Among 13 crystals of space group Imm2, we look for a bulk modulus of 56 GPa. A deviation of up to 7 GPa is accepted. Candidates are calculated one by one with SevenNet-0, using SevenNet 0.13.0. Here is the volume per atom for each candidate, taken from earlier calculations.

| candidate | volume per atom (Å³) |
|---|---|
| Ba2Sr2BiSb | 42.4 |
| Al3PN2 | 13.2 |
| ScTa2FeO8 | 11.8 |
| Ga3SbAsP | 24.4 |
| NbW3Si7Ge | 14.3 |
| VW3Si7Ge | 13.7 |
| TaNb5N6 | 11.1 |
| TiRuGe2O8 | 10.3 |
| HfTiRuN3 | 10.9 |
| Al2B3Sb5 | 22.1 |
| AlGaInP3 | 22.5 |
| SrCaCdPt2 | 24.3 |
| TaW3Si7Ge | 14.2 |

Among crystals of space group Imm2, earlier results link volume per atom and bulk modulus: those with a larger volume per atom mostly have a lower bulk modulus. This helps us pick.

We start with VW3Si7Ge. The result is 200 GPa.

Since the result is too high, we choose a crystal with a larger volume per atom. This is Ga3SbAsP, at 24.4 Å³. Its result is 55 GPa.

So this is the crystal we were looking for.